For NiO (R-3m), the shear strain between [11-20] and [1-100] that gives a mean nearest-neighbour distance of 2.1027 Å, within 0.0020 Å, is sought with MACE-MPA-0 calculations in MACE. Only the settings 0, +1.8, +3.6 and +5.4 % are available for runs.

A first calculation at 0 % yields 2.1246 Å. The first run used the extreme setting and gave a value that is too high, so only settings on one side remain. The next is +1.8 %, which gives 2.1135 Å. On a straight line through the last two points, the target lies at about +3.6 %. A run at the nearest setting, +3.6 %, gives 2.1025 Å. That meets the target of 2.1027 Å within tolerance. The search stops here, after three runs.